## Search among crystals of space group R-3 for a target exciton binding energy

The exciton binding energy of 14 crystals of space group R-3 is calculated one candidate at a time, with HSE06+BSE in VASP, until one reaches 2.6 eV within 0.1 eV. Geometries come from a prior relaxation with r2SCAN. For each candidate, the energy of the first bright exciton from earlier calculations is:

| candidate | first bright exciton (eV) |
|---|---|
| CsAlC2O6 | 5.74 |
| RbAlC2O6 | 5.89 |
| AgNbO3 | 3.31 |
| ZrZnF6 | 6.52 |
| SrTiO3 | 4.42 |
| HfZnF6 | 7.34 |
| LiAlC2O6 | 5.64 |
| KNbO3 | 4.50 |
| TiZnO3 | 4.37 |
| KTaO3 | 4.70 |
| CaTiO3 | 4.48 |
| KAlC2O6 | 5.96 |
| NaNbO3 | 4.56 |
| LiNbO3 | 4.54 |

Within crystals of space group R-3, earlier results show energy of the first bright exciton and exciton binding energy mostly rising together, a higher energy of the first bright exciton with a larger exciton binding energy. This guides the search. HfZnF6 is calculated first and gives 2.9 eV. The value lies above the target, so ZrZnF6 is chosen for its lower energy of the first bright exciton, 6.52 eV. It yields 2.6 eV. That is close enough to the target, and this crystal is the one looked for.